Target: a formation energy of −0.41 eV/atom (tolerance 0.09 eV/atom) among 8 crystals of space group P2. I run PBE in VASP on one candidate after another. Table of mean nearest-neighbour distance for the candidates, taken from earlier calculations:

```
candidate  mean nearest-neighbour distance (Å)
HfNbVSi6                                 2.553
HfSiGeTe6                                2.603
Ge2Sb                                    2.796
NaAlMo2O8                                1.860
Co2ReWO8                                 1.896
TiSiSe4                                  2.320
AlGaCdS4                                 2.327
Zr3HfO8                                  2.054
```

Earlier results for crystals of space group P2 show that those with a larger mean nearest-neighbour distance mostly have a higher formation energy. I use this to choose the next candidate.

I begin with AlGaCdS4 and get −0.83 eV/atom.

Too low. I switch to a larger mean nearest-neighbour distance, choosing HfNbVSi6 at 2.553 Å: −0.48 eV/atom.

This is the crystal I was looking for, and the search ends after two runs.